For Zn2SeS (P3m1) we seek the thickness of a film with (11-20) faces that brings its electron affinity to 2.5 eV, allowing a tolerance of 0.1 eV. The calculations are run with PBE in SIESTA 5.4.2. Before these calculations were made, each structure was relaxed using r2SCAN. The calculations can be carried out only at the following settings: 3.9, 5.8, 7.8 and 9.7 Å.

A first calculation at 5.8 Å yields 3.0 eV. This is too high, and a single run cannot tell us which way to go, so a second run is made at 3.9 Å. It gives 2.5 eV. The value is now close enough to 2.5 eV, and no further runs are needed.